This memo reports a search among 11 single layers that contain oxygen for one with an effective electron mass of 0.38 mₑ, to within 0.03 mₑ. Candidates are calculated one after another with PBE+D3(BJ) using Quantum ESPRESSO.

Earlier calculations give the minimum direct gap for every candidate, as listed below.

| candidate | minimum direct gap (eV) |
|---|---|
| Mg4H2O5 | 2.61 |
| MgH2O2 | 3.26 |
| InBrO | 2.46 |
| Bi2S2O | 0.96 |
| LiIO4 | 2.89 |
| Tl2O | 0.97 |
| SrH4O3 | 4.39 |
| InClO | 2.92 |
| CaH2O2 | 3.70 |
| Sb2IBrO2 | 1.92 |
| LaIO | 3.46 |

Guided by earlier results for single layers that contain oxygen, where a larger minimum direct gap mostly came with a larger effective electron mass, the search picks candidates accordingly.

A first calculation for SrH4O3 returns 0.69 mₑ.

Next, MgH2O2, picked for its smaller minimum direct gap of 3.26 eV because the last value was too high. It returns 0.75 mₑ.

Against expectation, MgH2O2 lands further from the target. Minimum direct gap alone does not decide the outcome, and the search goes on. With the result too high, the search moves to Sb2IBrO2, whose minimum direct gap is 1.92 eV, a smaller value. It yields 0.22 mₑ.

On a linear estimate, the target corresponds to a minimum direct gap of about 2.32 eV. Running InBrO, the closest remaining candidate at 2.46 eV, gives 0.35 mₑ.

Target of 0.38 mₑ met. This crystal is the one the search was after.